# Which of the crystals of the NiAs type has the wanted maximum zone-centre phonon frequency without LO shift

Which of 10 crystals of the NiAs type gives a maximum zone-centre phonon frequency without LO shift of 314.4 cm⁻¹? We accept results within 20.0 cm⁻¹. Calculations use PBE in VASP, one candidate at a time.

We already have mean nearest-neighbour distances for all candidates from earlier calculations. They are listed below.

```
candidate  mean nearest-neighbour distance (Å)
GeSn                                     2.931
TiSb                                     2.812
TiSe                                     2.609
PdBi                                     2.876
PtBi                                     2.849
SiC                                      2.039
KI                                       3.600
ZrN                                      2.299
PbTe                                     3.304
NiBi                                     2.689
```

We pick candidates using earlier results for crystals of the NiAs type. In that group, a larger mean nearest-neighbour distance mostly means a lower maximum zone-centre phonon frequency without LO shift.

The search begins with SiC, which gives 758.1 cm⁻¹.

Too high. We move to a larger mean nearest-neighbour distance and try GeSn (2.931 Å). The result is 131.9 cm⁻¹.

A straight line through the last two points hits the target near a mean nearest-neighbour distance of 2.671 Å. The best remaining match is NiBi, at 2.689 Å. Its result is 203.0 cm⁻¹.

Drawing a straight line through the last two results gives a mean nearest-neighbour distance of about 2.310 Å. We pick ZrN, whose mean nearest-neighbour distance of 2.299 Å is closest. It gives 617.1 cm⁻¹.

A linear estimate from the last two points suggests a mean nearest-neighbour distance near 2.584 Å. The closest remaining crystal is TiSe, at 2.609 Å. The result is 251.8 cm⁻¹.

Result: no match found. The search rule and the data so far put the mean nearest-neighbour distance of the wanted crystal between 2.299 Å and 2.609 Å. Every remaining candidate falls outside that range. Closest result: TiSe, 251.8 cm⁻¹.